We want the biaxial strain in the (001) plane at which the density of CoCu3 (Cmmm) reaches 9.316 g/cm³, within 0.030 g/cm³. PBEsol calculations in GPAW answer this. Only a fixed set of settings is available: -1.5, 0, +1.5 and +3 %.

At +3 % the calculation gives 8.921 g/cm³.

Here stretching a crystal usually lowers its density. Our result is too low, so 0 % is the sensible next step. It yields 9.300 g/cm³.

This lies within the tolerance of the target, so the search ends.